Which of 10 crystals that contain tantalum has a formation energy of −0.434 eV/atom, within 0.060 eV/atom, was determined by calculating the formation energy of the candidates one by one with PBEsol in GPAW 26.7.0.

The volume per atom of each candidate, as known from earlier calculations, is listed in the following table.

| candidate | volume per atom (Å³) |
|---|---|
| TaSiP (P4/nmm) | 14.9 |
| Ta3VO10 (P1) | 11.6 |
| HfTaSi4 (Amm2) | 15.3 |
| TaMoSiC (R3m) | 13.3 |
| TaPb2AsO6 (Amm2) | 14.6 |
| HfTa2C3 (I4/mmm) | 11.4 |
| ScTaAl2As2 (F222) | 16.7 |
| TaAgS3 (R3c) | 19.6 |
| LiTa3 (Pm-3n) | 16.8 |
| TaWSe4 (Cmmm) | 21.7 |

Earlier results for crystals that contain tantalum show that those with a larger volume per atom mostly have a higher formation energy. This trend was used to guide the choice of candidates.

The search was started with HfTaSi4, giving −0.495 eV/atom. Since the value fell short of the target, ScTaAl2As2, with a larger volume per atom of 16.7 Å³, was calculated next, yielding −0.458 eV/atom. This crystal is therefore the one that was sought, and the search was ended.